The aim was to find the biaxial strain in the (100) plane at which the volume per atom of Ga2SbAs (P-4m2) reached 27.57 Å³, within 0.05 Å³. This was answered with PW91 calculations in SIESTA. The set of settings was fixed in advance at 0, +0.75, +1.5 and +2.25 %, so runs could be made at these values only.

The search began at 0 %, which gave 27.30 Å³. The value so far was too low. Since stretching a crystal usually gives it more volume, the next run used +1.5 %, which gave 27.89 Å³. The last two runs, joined by a straight line, met the target near +0.69 %. The next run used +0.75 %, as near as was available, and gave 27.58 Å³. This was close enough to 27.57 Å³, and the search was closed after three runs.